This search looks for the biaxial strain in the (0001) plane that gives MnB2 (P6/mmm) a volume per atom of 7.53 Å³, within 0.01 Å³. All runs use PBEsol in GPAW. The choice is limited to 0, +0.75, +1.5 and +2.25 %. Runs at other settings are not possible.

The search starts at 0 %, which gives 7.46 Å³.

The result is too low. From physics, stretching a crystal usually gives it more volume. That points to +0.75 % as the next setting. +0.75 % gives 7.53 Å³. The value is within the tolerance. The target was 7.53 Å³. Runs made: two runs.